Question: which of 9 elemental crystals has an elastic constant C44 of 43.82 GPa, within 3.00 GPa? We calculate the elastic constant C44 one candidate at a time, using PBE+D3(BJ) in GPAW 26.7.0. We already have mean nearest-neighbour distances for all candidates from earlier calculations. They are listed below.

```
candidate   mean nearest-neighbour distance (Å)
Cu (fcc)                                   2.53
As (R-3m)                                  2.54
Au (bcc)                                   2.83
Mg (bcc)                                   3.04
Te (Pm-3m)                                 3.15
Ge (Pm-3m)                                 2.68
Bi (Pm-3m)                                 3.23
Au (fcc)                                   2.91
Sb (Pm-3m)                                 3.05
```

The choice is guided by earlier results for elemental crystals. They show that a larger mean nearest-neighbour distance mostly comes with a lower elastic constant C44. The search begins with Sb, which gives 9.86 GPa. Since the value is too low, we look for a smaller mean nearest-neighbour distance. Au (bcc) has 2.83 Å. It gives 71.77 GPa. The last two results suggest, by a straight line, a mean nearest-neighbour distance of about 2.93 Å. Among those left, Au (fcc) is nearest with 2.91 Å. It yields 37.99 GPa. The mean nearest-neighbour distance range left open by the search is 2.83 Å to 2.91 Å. This range follows from the results so far and the rule used to pick candidates. There are no untried candidates inside it. The search therefore ends here, after three runs. Of the crystals tried, Au (fcc) came closest with 37.99 GPa.